# Finding a crystal with a given minimum direct gap among crystals that contain arsenic

Our goal is a crystal with a minimum direct gap of 1.86 eV, allowing 0.04 eV either way. There are 9 crystals that contain arsenic to choose from, and each calculation, done with G0W0@HSE06 in VASP, covers one of them. Before these calculations, the crystal structures had been relaxed with HSE06.

For every candidate the mean atomic mass is already known. Here it is:

```
candidate,structure,mean atomic mass (u)
AlGaAsP,Pmm2,50.65
Cd2Sn2AsP3,C2,78.76
Cd2Ge2AsP3,C2,67.24
Cd2Si2AsP3,C2,56.10
GaBAsP,Pmm2,46.61
GaInAsP,Pmm2,72.61
ZnSnAs2,I-42d,83.48
AlInAs2,P3m1,72.91
ZnSiAs2,I-42d,60.83
```

This trend holds for crystals that contain arsenic in earlier results: a higher mean atomic mass mostly comes with a smaller minimum direct gap. It helps us decide which candidate to try.

We start with Cd2Si2AsP3, which gives 1.99 eV.

Since the result exceeds the target, the next candidate has a higher mean atomic mass. This is ZnSiAs2 (60.83 u), which gives 1.88 eV.

That meets the target: ZnSiAs2 gives 1.88 eV, close enough to 1.86 eV. The search took two runs.